Reaching a target volume per atom in Cr3Si (Pm-3n) by adjusting the pressure

We want to find the pressure at which Cr3Si (Pm-3n) has a volume per atom of 11.367 Å³, give or take 0.030 Å³. To find it, we run PBE calculations in Quantum ESPRESSO 7.5. The available settings are limited to 0, 4, 8 and 16 GPa.

We start at 0 GPa and get 11.532 Å³.
Our current value is too high, and pressure lowers the volume per atom. The search therefore moves to 8 GPa, which gives 11.185 Å³.
A straight line through the last two runs reaches the target at about 3.8 GPa. The nearest setting available is 4 GPa, which gives 11.350 Å³.
The result falls within the tolerance, so the search is finished after three runs.